### Finding the share of N replaced by C at which ScN (rock salt) reaches a wanted density of states near the Fermi level

I search for the share of N replaced by C at which the density of states near the Fermi level of ScN (rock salt) comes to 0.588 states/eV per atom, accepting a deviation of 0.030 states/eV per atom. Each run is a PBEsol calculation in Quantum ESPRESSO. I can only carry out calculations at 0, 25, 50, 75 and 100 % and at no other setting.

My first calculation is at 50 %, and the result is 0.427 states/eV per atom. This is too low, and one run does not tell me which way to go, so I try 25 %. It gives 0.247 states/eV per atom.

From the last two points, a straight line gives roughly 72 %. The closest setting I can use is 75 %, and it gives 0.577 states/eV per atom. This satisfies the tolerance, so no further run is needed.